**Screening crystals of space group R-3m for a chosen density**

The question was which of 11 crystals of space group R-3m came to a density of 13.95 g/cm³, within 0.30 g/cm³. Candidates were calculated one after the other with PBE in the unnamed code.

The mean atomic mass of each candidate was already known:

\begin{tabular}{lr}
\hline
candidate & mean atomic mass (u) \\
\hline
HfSbH5 & 43.6 \\
Pb & 207.2 \\
Hf3SnS8 & 75.9 \\
Al3As2 & 46.2 \\
CoSn & 88.8 \\
ZnPtP2Te3 & 100.7 \\
Sc4S3 & 39.4 \\
Sc2F3 & 29.4 \\
ZnSn2N2 & 66.2 \\
Ag2Ir & 136.0 \\
In2B3 & 52.4 \\
\hline
\end{tabular}

Previous results for crystals of space group R-3m had shown that the density was mostly higher where the mean atomic mass was higher. This was used to pick candidates.

A first calculation on CoSn gave a density of 8.93 g/cm³. To bring the value up toward the target, a higher mean atomic mass was tried: Ag2Ir, at 136.0 u, which gave 13.82 g/cm³. The value fell within the tolerance, so the search ended with this crystal.